Among 9 films with (100) faces that contain oxygen, we look for one whose ionisation energy equals 7.864 eV, within 0.200 eV, calculating one candidate after another with r2SCAN in the unnamed plane-wave code. The following table lists the mean nearest-neighbour distance for each candidate, taken from earlier calculations.

```
candidate        crystal structure    film  mean nearest-neighbour distance (Å)
GeO2(100)                   rutile   4.4 Å                                1.810
ScZrTaO6(100)               P4_2nm   7.2 Å                                1.956
ZrSO(100)                   P4/nmm  10.7 Å                                2.308
Sr2Ca2Bi2O(100)               Imm2   4.8 Å                                2.695
KLaHf2O6(100)                I-42m   5.7 Å                                2.097
Sr2TiO4(100)                I4/mmm   5.8 Å                                2.092
Ba2Cu2O3(100)                 C2/m  12.9 Å                                1.980
SnO2(100)                   rutile  14.5 Å                                2.038
SrBiClO2(100)                 Cmcm  11.4 Å                                2.366
```

Among films with (100) faces that contain oxygen, a larger mean nearest-neighbour distance mostly goes with a lower ionisation energy, according to earlier results. The search uses this to choose among the candidates. The first candidate is KLaHf2O6(100), with an ionisation energy of 5.473 eV. To bring the result up toward the target, we choose a smaller mean nearest-neighbour distance: GeO2(100) with 1.810 Å, giving 9.011 eV. Joining the last two results by a straight line gives a mean nearest-neighbour distance of roughly 1.903 Å. We take ScZrTaO6(100) (1.956 Å), the nearest candidate left, and obtain 7.901 eV. This crystal is the one the search looks for, so the search ends here.